## Screening minimum direct gaps of crystals that contain aluminium

Using HSE06@PBE in GPAW, candidates from 12 crystals that contain aluminium are calculated one after the other until one has a minimum direct gap within 0.1 eV of 2.4 eV. For the structures, a prior PBE relaxation was used.

Already available for every candidate is the mean atomic mass, listed here.

```
candidate	structure	mean atomic mass (u)
Al2O3	R-3c	20.39
AlIn3Cd2O8	R-3m	51.73
Al3BAs4	P-4m2	48.93
Al2Ga2InSb5	Imm2	91.70
YAlGaN3	P2_1	37.94
AlGaBP3	P3m1	33.41
AlGa3S6	Cm	42.85
Al2Ga4As3P3	P-4m2	54.21
Al5GaAs4P2	Cm	47.19
Al4In4Sb3AsP4	R3m	70.71
Al2GaP3	Cc	36.10
AlGa6InN8	P-42m	42.01
```

Earlier results for crystals that contain aluminium show that those with a higher mean atomic mass mostly have a smaller minimum direct gap. This guides the choice among the candidates.

The search starts with Al2GaP3, whose minimum direct gap comes out at 2.7 eV. Too high. Next is YAlGaN3, which has a higher mean atomic mass (37.94 u), giving 3.9 eV. Moving on, since the result for YAlGaN3 went away from the target and does not fit the tendency. The mean atomic mass does not settle everything. With the value too high, AlIn3Cd2O8 comes next for its higher mean atomic mass of 51.73 u, and it gives 2.5 eV. That matches the target within tolerance, and the search ends with this crystal.